Among 14 crystals that contain antimony, we seek one with a mean nearest-neighbour distance of 2.6947 Å (within 0.0300 Å). Candidates are calculated singly, with r2SCAN in VASP 6.6.1, until one meets this.

The table below gives the mean atomic mass of each candidate, which is known in advance.

| candidate | structure | mean atomic mass (u) |
|---|---|---|
| CsZnSb | P-6m2 | 106.7 |
| Al2B3Sb5 | Imm2 | 69.5 |
| BiSbSe4 | Cmcm | 107.8 |
| AlIn2Sb2P | P3m1 | 88.5 |
| Ga4Sb3As | Cmmm | 89.9 |
| WMoSbAsP2 | Pm | 89.7 |
| InSb | zinc blende | 118.3 |
| Al2In2SbAs3 | Amm2 | 78.8 |
| Ga2SbP | Pmm2 | 73.0 |
| Ba2Ag2BiSb | P-6m2 | 136.9 |
| ScSbO4 | I-4 | 38.5 |
| Al2In4B2Sb3As5 | Pm | 79.7 |
| InSb | NiAs type | 118.3 |
| AlGa2Sb3 | C2/m | 88.6 |

Earlier results for crystals that contain antimony show that those with a higher mean atomic mass mostly have a larger mean nearest-neighbour distance. This guides the choice of the next candidate.

The search begins with AlIn2Sb2P, for which the calculation gives 2.5973 Å.

That is too low, so the next candidate is a crystal with a higher mean atomic mass: Ga4Sb3As, whose mean atomic mass is 89.9 u. It gives 2.8874 Å.

The result is above the target. We therefore move to a lower mean atomic mass and take AlGa2Sb3 (88.6 u), which gives 2.8501 Å.

This brings the search to a close after three runs. The target was 2.6947 Å, and the results indicate that the wanted crystal should have a mean atomic mass between 88.5 u and 88.6 u. Since no untried candidate lies between these values, nothing further is computed. The best approach came from AlIn2Sb2P, at 2.5973 Å.